A density of states near the Fermi level of 0.740 states/eV per atom, within 0.060 states/eV per atom, is to be found among 11 films that contain hafnium. Calculations with PBE in SIESTA are carried out for one candidate at a time. For each candidate, the mean nearest-neighbour distance has already been calculated. The values are given below.

| candidate | crystal structure | film | mean nearest-neighbour distance (Å) |
|---|---|---|---|
| HfTiN(100) | Cmmm | 3.5 Å | 2.118 |
| HfTiN2(010) | Pmmn | 6.6 Å | 2.137 |
| HfCo2Si2(100) | I4/mmm | 5.5 Å | 2.339 |
| HfCoNiSi2(100) | I-4m2 | 3.7 Å | 2.276 |
| Hf2Fe3Co5(110) | – | 10 Å, Hf at the surface | 2.436 |
| Hf2TiCN2(10-10) | P-3m1 | 5.5 Å | 2.039 |
| HfTi3N4(010) | C2/m | 6.1 Å | 2.031 |
| Hf2Cu(001) | I4/mmm | 5.6 Å | 2.747 |
| HfN(001) | rock salt | 11.3 Å | 2.237 |
| ZrHf(10-10) | R-3m | 4.5 Å | 2.977 |
| Zr3Hf(0001) | P6_3/mmc | 10.2 Å | 3.048 |

The choice is guided by a trend seen in earlier results for films that contain hafnium: among them, a larger mean nearest-neighbour distance mostly goes with a higher density of states near the Fermi level.

For the first candidate, Hf2Cu(001), the calculation gives 2.277 states/eV per atom. This result is too high, so a crystal with a smaller mean nearest-neighbour distance is taken next: HfTi3N4(010), with a mean nearest-neighbour distance of 2.031 Å. It gives 0.502 states/eV per atom. If the last two results are joined by a straight line, the target corresponds to a mean nearest-neighbour distance of about 2.127 Å. Among the remaining crystals, HfTiN(100), at 2.118 Å, lies nearest. It yields 0.743 states/eV per atom. With this, the crystal that was sought has been found.